## The minimum direct gap of crystals of space group P3m1 that contain sulfur: locating a chosen value

To find which of 12 crystals of space group P3m1 that contain sulfur reaches a minimum direct gap of 0.77 eV within 0.06 eV, calculations with vdW-DF-C09 in SIESTA are made candidate by candidate. Values of the mean nearest-neighbour distance for all candidates are available from earlier calculations and appear below.

\begin{tabular}{lr}
\hline
candidate & mean nearest-neighbour distance (Å) \\
\hline
In4Se3S & 2.643 \\
Mo2TeSe2S & 2.541 \\
Zr2SeS3 & 2.580 \\
CaZnCdS3 & 2.464 \\
ScGe2SbS5 & 2.630 \\
Hf3SnSe5S3 & 2.624 \\
Al4Se3S & 2.440 \\
W2TeSe2S & 2.547 \\
ZrHf3Se5S3 & 2.611 \\
ZrHf2Se5S & 2.650 \\
Mg2SeS & 2.505 \\
MgCdS2 & 2.484 \\
\hline
\end{tabular}

Since earlier results for crystals of space group P3m1 that contain sulfur show a larger mean nearest-neighbour distance mostly going with a smaller minimum direct gap, the candidates are chosen accordingly.

For In4Se3S, the first candidate, the result is 0.31 eV. Too low a result calls for a smaller mean nearest-neighbour distance, and Zr2SeS3, with 2.580 Å, gives 1.02 eV. On a straight line through the two latest results, the target lies near a mean nearest-neighbour distance of 2.602 Å. Among the remaining candidates, ZrHf3Se5S3 (2.611 Å) is closest and yields 1.12 eV. Here the rule of thumb fails: ZrHf3Se5S3 moved the result away from the target, and the mean nearest-neighbour distance is clearly not all that counts. The search proceeds. Next, because the value is too high, comes ScGe2SbS5, whose mean nearest-neighbour distance of 2.630 Å is larger. Its result is 0.78 eV. The crystal thus meets the target within the tolerance, and the search ended.